Target: density of 15.97 g/cm³ (tolerance 0.40 g/cm³). Candidates: 11 crystals of space group Pnnm. Method: PBE, the unnamed code, one candidate per run.

Mean atomic mass is already known for each candidate:

| candidate | mean atomic mass (u) |
|---|---|
| Hf2C | 123.00 |
| Ni2O | 44.46 |
| BBi2 | 142.92 |
| Sb2As | 106.15 |
| Mg2Cl | 28.02 |
| Re2Te | 166.67 |
| Mg2I | 58.50 |
| V2O | 39.29 |
| GaC2 | 31.25 |
| Pd2Br | 97.58 |
| Ge2S | 59.11 |

In earlier results for crystals of space group Pnnm, mean atomic mass and density mostly rise together: a higher mean atomic mass means a higher density. This informs which candidate is tried.

For V2O, the first candidate, the calculation gives 6.16 g/cm³.

The result falls short of the target. The next choice, Re2Te, has a higher mean atomic mass of 166.67 u and gives 16.11 g/cm³.

Search complete: this crystal meets 15.97 g/cm³.